Which of 9 crystals of space group I4/mmm that contain silicon has a formation energy of −0.9992 eV/atom, within 0.0300 eV/atom? We calculate the formation energy candidate by candidate with PBEsol in ABINIT.

Before the search starts, we list the mean nearest-neighbour distance of each candidate from earlier calculations.

| candidate | mean nearest-neighbour distance (Å) |
|---|---|
| TiNbSi4 | 2.56 |
| SiO2 | 1.61 |
| HfPd2Si2 | 2.46 |
| YNbSi4 | 2.63 |
| ScNbSi4 | 2.59 |
| ZrPt2Si2 | 2.47 |
| MoSi2 | 2.59 |
| ZrPd2Si2 | 2.47 |
| ZrNi2Si2 | 2.37 |

The choice follows a trend seen in earlier results for crystals of space group I4/mmm that contain silicon. Those with a larger mean nearest-neighbour distance mostly also have a higher formation energy. We start with MoSi2. The calculation gives −0.5988 eV/atom. Too high. Next comes HfPd2Si2, with a smaller mean nearest-neighbour distance of 2.46 Å. We obtain −0.7683 eV/atom. The last two results define a line that meets the target at a mean nearest-neighbour distance of roughly 2.28 Å. We choose ZrNi2Si2, with 2.37 Å, and get −0.8966 eV/atom. This is too high, so we take a crystal with a smaller mean nearest-neighbour distance next: SiO2, whose mean nearest-neighbour distance is 1.61 Å. It gives −2.8552 eV/atom. We end the search after four runs with no crystal found. Applied to the values obtained, the rule that guides the search requires a mean nearest-neighbour distance between 1.61 Å and 2.37 Å. All untried candidates lie outside this window. The closest value is ZrNi2Si2's, −0.8966 eV/atom.